Using SevenNet-0 in SevenNet, we looked for the biaxial strain in the (001) plane at which the volume per atom of In6IrSi2O8 (Fm-3m) comes to 15.17 Å³, allowing a deviation of 0.02 Å³. The available runs are restricted to -3.6, -2.4, -1.2 and 0 %, and intermediate settings were not computed.

We started at 0 %, which gives 15.65 Å³.

The value so far is too high, and since stretching a crystal usually gives it more volume, the next run moved to −2.4 %, which gave 15.36 Å³.

A linear estimate from the last two runs points to about −4.0 %. We used −3.6 %, as near to this as possible, and found 15.18 Å³.

The result falls within the tolerance, so no further runs are needed. In total the search took three runs.